### Screening of crystals that contain indium for a target effective hole mass

Target: an effective hole mass of 0.21 mₑ, within 0.03 mₑ, among 11 crystals that contain indium. Each candidate is calculated separately with rev-vdW-DF2 in Quantum ESPRESSO. Table: band gap of the candidates, from earlier calculations.

```
candidate,structure,band gap (eV)
In2BrCl,Amm2,1.132
MgIn2H8,P-3m1,2.958
InB2N3,P6_3/mcm,2.309
AlIn2Se3,P1,0.688
GaInSe2,P3m1,0.297
AlInTeSe,P3m1,0.336
Mg2In2Te2S3,P-3m1,0.969
In2TeSe,C2/m,0.413
InSbS,Pm,0.682
Al5In3Se8,Cm,1.146
VInPb2O6,Pmm2,1.298
```

In earlier results for crystals that contain indium, band gap and effective hole mass mostly rise together, with a larger band gap corresponding to a larger effective hole mass. Candidates are chosen accordingly. VInPb2O6 is taken first. Result: 0.67 mₑ. Too high. Moving to a smaller band gap, GaInSe2 (0.297 eV) is calculated next and gives 0.12 mₑ. A straight line through the previous two results gives a band gap of about 0.461 eV for the target. Next is In2TeSe (0.413 eV), the nearest remaining, with 0.23 mₑ. This meets the target within the tolerance, and the search among the crystals ends here.